Calculations with r2SCAN in VASP 6.6.1 serve to establish the share of Br replaced by Cl at which InBr (Cmcm) attains a mean nearest-neighbour distance of 2.8580 Å, within 0.0090 Å. The available runs are restricted to the settings 0, 25, 50, 75 and 100 %.

Starting at 100 %, the calculation returns 2.8196 Å. Because the initial run was made at the extreme setting and its value was too low, the search could continue in one direction only. At 75 % the value is 2.8639 Å. This meets the target within the tolerance, and the search is concluded.